### Finding the biaxial strain in the (001) plane that gives NaH (rock salt) a target strain normal to the plane

At which biaxial strain in the (001) plane does the strain normal to the plane of NaH (rock salt) come to −0.51 %, within 0.05 %? Calculations with PBEsol in Quantum ESPRESSO answer the question. For this question, the data set offers runs at -1, -0.5, +0.5 and +1 % and nowhere else.

The search begins at −0.5 %, which gives 0.26 %. The current value is too high, and a crystal that is stretched in a plane usually gets thinner across it. The search therefore continues with +0.5 %, where it finds −0.26 %. A straight line through the two latest runs hits the target at roughly +0.98 %. At +1 %, the nearest available setting, the result is −0.52 %. This lies within the tolerance, so the search stops.